Target: a lattice parameter a of 6.159 Å for InCu2Ag (F-43m), with a tolerance of 0.006 Å. We vary the pressure and calculate each case with r2SCAN in VASP. Only 0, 2, 4, 6 and 8 GPa are possible settings for a run here.

Run one, at 0 GPa: 6.282 Å.

The value so far is too high. Since pressure usually shortens the lattice parameters, the next setting to try is 2 GPa, and it gives 6.247 Å.

We moved toward the target but not far enough. The next run, at 6 GPa, gives 6.186 Å.

From the last two runs, a straight line gives about 7.8 GPa. Closest available is 8 GPa, which gives 6.158 Å.

That is inside the tolerance. No further runs are needed.